Which of 12 crystals of three elements has a band gap of 1.12 eV, to within 0.10 eV? Candidates are calculated one after another with PBEsol in Quantum ESPRESSO. Previous calculations give the following values of the formation energy for the candidates.

| candidate | structure | formation energy (eV/atom) |
|---|---|---|
| Na4IF3 | Pm-3m | -2.04 |
| MgSnN2 | R-3m | -0.43 |
| Au4AsP5 | Cm | -0.11 |
| Cd4Te3Se | P-4m2 | -0.40 |
| Fe3NiO | Pm-3m | -0.21 |
| Zn2Cd5S7 | R3m | -0.66 |
| K2SnCl6 | P4/mnc | -1.53 |
| AlPtRu | Cmcm | -0.45 |
| Fe2PdPt | C2/m | -0.05 |
| Ti3Cu7Mo3 | R3m | 0.04 |
| KCu3S2 | C2/m | -0.50 |
| GaB2P3 | I-4m2 | -0.24 |

Earlier results for crystals of three elements show that those with a higher formation energy mostly have a smaller band gap. This trend guides the choice of the next candidate. The initial calculation, for Au4AsP5, returns 0.00 eV. With the value too low, Zn2Cd5S7 is chosen next for its lower formation energy of -0.66 eV/atom. The calculation returns 1.07 eV. The deviation from the target is within the tolerance, which identifies this crystal as the one sought.